# Screening crystals of space group P2_1/c for a target formation energy

The goal is to find, among 8 crystals of space group P2_1/c, a crystal with a formation energy of -1.665 eV/atom. A deviation of 0.100 eV/atom is accepted. The formation energy of each candidate is computed separately with PBEsol in VASP. The following table gives the mean atomic mass of all candidates. These values were available before the search.

```
candidate,mean atomic mass (u)
La2ZrPbO6,67.2
Pt5S4,122.6
ZrTiO4,33.8
IrWO4,73.3
Pt5Se4,143.5
Pd2SiGe,78.4
LaLuAl2O6,46.4
Pt5Te4,165.1
```

For crystals of space group P2_1/c, earlier results link the mean atomic mass and the formation energy. Where the mean atomic mass is higher, the formation energy is mostly higher. This guides the selection.

The search begins with ZrTiO4, which gives a formation energy of -3.299 eV/atom. The result falls short of the target. So we choose Pd2SiGe, whose mean atomic mass is higher at 78.4 u. Its result is -0.568 eV/atom. The target is estimated at a mean atomic mass of about 60.5 u by a straight line through the last two points, and La2ZrPbO6, with 67.2 u, is the closest remaining choice. It gives -2.937 eV/atom. From a linear estimate through the last two points, the target lies at a mean atomic mass of about 73.2 u. IrWO4, at 73.3 u, comes closest and returns -1.405 eV/atom. The search ends here without a match. The results so far and the search rule place the wanted crystal at a mean atomic mass between 67.2 u and 73.3 u. None of the untried candidates has a mean atomic mass in that range. The closest result was that of IrWO4, at -1.405 eV/atom.